The goal is a minimum direct gap of 3.830 eV for SnPbO3 (cubic perovskite), with a tolerance of 0.040 eV. We vary the pressure and calculate each case with HSE06 in VASP 6.6.1. The crystal structures were relaxed beforehand with PBE, a different method from the one used for these values. Runs can only be made at 0, 3, 6 and 9 GPa.

The search begins at 9 GPa, and this run gives 4.685 eV. The first setting tried was the outermost one available. The value it produced was too high. Only one direction is left open. The next run uses 6 GPa and returns 4.409 eV. The last two runs define a straight line. It meets the target at about −0.3 GPa, so we take the nearest setting, 0 GPa. The result is 3.805 eV. This is within the tolerance of the target, so the search ends after three runs.